The question is which of 13 crystals of three elements has a maximum zone-centre phonon frequency without LO shift of 780.16 cm⁻¹, within 20.00 cm⁻¹. The maximum zone-centre phonon frequency without LO shift is calculated for one candidate at a time with MACE-MPA-0+D3(BJ) in MACE. Values of the volume per atom are available for every candidate from prior calculations. They are given in the table.

```
candidate              volume per atom (Å³)
B3AsP2 (I-4m2)                       12.025
Sn5SeS9 (P3m1)                       22.602
Ta2Zn2O7 (Fd-3m)                     12.310
GeSnS4 (P-42_1m)                     21.277
Zn2PI (P3m1)                         25.342
SiTeO4 (Cmmm)                        10.986
In5SbAs4 (R3m)                       29.910
Ca3SnO (Pm-3m)                       22.237
SnSeS (P2/m)                         23.827
ZnSn3O4 (I4mm)                       17.851
LiSbSe2 (P4/nmm)                     23.456
TiNiSi (half-Heusler)                13.897
Zn2BrN (Pnma)                        18.066
```

In earlier results for crystals of three elements, the volume per atom and the maximum zone-centre phonon frequency without LO shift mostly move in opposite directions, a larger volume per atom corresponding to a lower maximum zone-centre phonon frequency without LO shift. This trend directs the search.

Starting with Zn2BrN, one obtains 659.92 cm⁻¹.

This is too low, so a crystal with a smaller volume per atom is taken next: TiNiSi, with a volume per atom of 13.897 Å³. It gives 335.92 cm⁻¹.

The result for TiNiSi moved away from the target, contrary to the rule of thumb, so the volume per atom alone does not determine the outcome. The search continues. Being below the target, the result points to a crystal with a smaller volume per atom. For SiTeO4, with 10.986 Å³, the calculation gives 767.02 cm⁻¹.

This is the crystal that was looked for, and the search stops here.